Screening crystals that contain aluminium by minimum direct gap

Using PBEsol in the unnamed plane-wave code, we search 9 crystals that contain aluminium for one with a minimum direct gap of 3.36 eV, allowing a deviation of 0.10 eV. Candidates are calculated one at a time.

Earlier calculations give the formation energy for every candidate, as shown in the following table.

\begin{tabular}{lrr}
\hline
candidate & structure & formation energy (eV/atom) \\
\hline
Al5InAs6 & P3m1 & -0.379 \\
Al2InSbP2 & P3m1 & -0.276 \\
Al2In2As3P & Amm2 & -0.321 \\
MgAlInO4 & R3m & -2.455 \\
Al5GaN6 & P31m & -1.323 \\
Al3Ga2As5 & R3m & -0.386 \\
Al2GaAs3 & P3m1 & -0.394 \\
NaLiAl2S4 & C222\_1 & -1.218 \\
Al2GaInS6 & Cm & -0.805 \\
\hline
\end{tabular}

For crystals that contain aluminium, a higher formation energy has mostly gone together with a smaller minimum direct gap in earlier results, and this helps us decide which candidate to try.

For Al2GaAs3, the first candidate, the calculated minimum direct gap is 1.07 eV. Too low. The next choice is Al5GaN6, with a lower formation energy of −1.323 eV/atom, and it yields 3.70 eV. The linear estimate from the last two results is a formation energy of about −1.203 eV/atom. The closest remaining candidate is NaLiAl2S4, with −1.218 eV/atom, and it yields 3.42 eV. Since this is close enough to 3.36 eV, we have found the crystal and stop here after three runs.